Among 8 crystals that contain oxygen, one with a density of 7.22 g/cm³ ± 0.10 g/cm³ is sought. Each candidate is calculated in turn, using TPSS in VASP 6.6.1.

The table lists the mean atomic mass of each candidate, known beforehand.

```json
[
  {"candidate": "YBO3", "structure": "cubic perovskite", "mean atomic mass (u)": 29.54},
  {"candidate": "Ba2HfTiO6", "structure": "Fm-3m", "mean atomic mass (u)": 59.70},
  {"candidate": "LiAlO2", "structure": "I4_1/amd", "mean atomic mass (u)": 16.48},
  {"candidate": "WMoO6", "structure": "P4/n", "mean atomic mass (u)": 46.97},
  {"candidate": "K2WSnO6", "structure": "P4/mmm", "mean atomic mass (u)": 47.67},
  {"candidate": "Y4Hf3SnO14", "structure": "R-3m", "mean atomic mass (u)": 56.08},
  {"candidate": "CaMoO4", "structure": "I4_1/amd", "mean atomic mass (u)": 33.34},
  {"candidate": "SiGeO4", "structure": "Imm2", "mean atomic mass (u)": 27.45}
]
```

For crystals that contain oxygen, earlier results indicate that mean atomic masses and densities mostly rise together. Candidates are chosen accordingly.

K2WSnO6 is calculated first: 6.05 g/cm³. That is too low. Next comes a crystal with a higher mean atomic mass: Y4Hf3SnO14, at 56.08 u. It gives 7.14 g/cm³. This crystal satisfies the search for 7.22 g/cm³. Total: two runs.